Target: a mean nearest-neighbour distance of 2.4322 Å for ZnCdSeS (Pmm2), within 0.0010 Å, to be reached by adjusting the biaxial strain in the (100) plane. Runs use PBEsol in VASP. Possible settings: 0, +0.75, +1.5 and +2.25 % only.

At +2.25 % the result is 2.4398 Å. Stretching a crystal usually moves its atoms apart. With the current value too high, that points to +0.75 %, which gives 2.4262 Å.

A straight line through the last two runs reaches the target at about +1.41 %. The nearest available setting is +1.5 %, which gives 2.4327 Å. Close enough to 2.4322 Å, and the search stops here.